Which of 11 crystals of three elements has a mean nearest-neighbour distance of 1.8728 Å, within 0.0200 Å? To answer this, the candidates are calculated one at a time with MACE-MPA-0 in MACE.

For each candidate, the known mean atomic mass is listed below.

| candidate | mean atomic mass (u) |
|---|---|
| TaVO5 (I4mm) | 45 |
| MoTe3O12 (Im-3m) | 42 |
| AgTcO4 (I4_1/a) | 45 |
| LaY3O6 (R32) | 50 |
| K2BrCl (P4/mmm) | 48 |
| Mn3ZnC (Pm-3m) | 48 |
| Ga4GeO8 (C2/m) | 37 |
| GdMnO3 (R-3c) | 52 |
| SiGeO4 (Cm) | 27 |
| YCo3B2 (P6/mmm) | 48 |
| Nb2MnB2 (P4/mbm) | 52 |

The choice is guided by earlier results. For crystals of three elements, those with a higher mean atomic mass mostly show a larger mean nearest-neighbour distance.

The first calculation is for K2BrCl. Its mean nearest-neighbour distance is 3.3860 Å. This is too high. So the next candidate should have a lower mean atomic mass. It is SiGeO4, with a mean atomic mass of 27 u. It gives 1.6605 Å. Since this is too low, Ga4GeO8 is chosen next. Its mean atomic mass, 37 u, is higher. It gives 1.8739 Å. This crystal fits. Three runs were made in all.